The aim was to find which of 15 crystals that contain aluminium has a maximum zone-centre phonon frequency without LO shift of 634.25 cm⁻¹ to within 20.00 cm⁻¹. Candidates were calculated one after another with UPET at the PET-MAD-S 1.6 level. The following table lists the candidates together with their volume per atom, taken from earlier calculations.

| candidate | structure | volume per atom (Å³) |
|---|---|---|
| AlGaIn2Te4 | I-42m | 31.19 |
| Al5AgWMo | P4/mmm | 15.31 |
| Al3Mo | I4/mmm | 14.78 |
| AlGaCu2SeS3 | P1 | 19.24 |
| Al2GaBi3 | P3m1 | 32.30 |
| YSc4Al2InN8 | Cm | 13.92 |
| Y3AlP4 | Pm-3m | 21.92 |
| Sc2AlIn3N6 | C2/m | 11.42 |
| LaAl3Hg | I4mm | 21.61 |
| InAlN2 | R-3m | 10.37 |
| TiNbAl2 | P3m1 | 16.91 |
| Sc2Al2InN5 | R-3m | 10.31 |
| Al2GaP3 | Imm2 | 20.44 |
| AlCuO2 | P6_3/mmc | 9.92 |
| NaZrAl4 | Pm | 19.08 |

Among crystals that contain aluminium, a larger volume per atom has been found in earlier results to go mostly with a lower maximum zone-centre phonon frequency without LO shift, and the selection was guided accordingly. The search was started with AlGaCu2SeS3, giving 415.86 cm⁻¹. The value being below the target, the next candidate was InAlN2, which has a smaller volume per atom (10.37 Å³). It gave 695.39 cm⁻¹. A straight line through the last two results put the target at a volume per atom of about 12.31 Å³. Of the candidates left, Sc2AlIn3N6 came nearest, at 11.42 Å³, and gave 642.05 cm⁻¹. With this value, the crystal sought was found, and no further candidates were examined.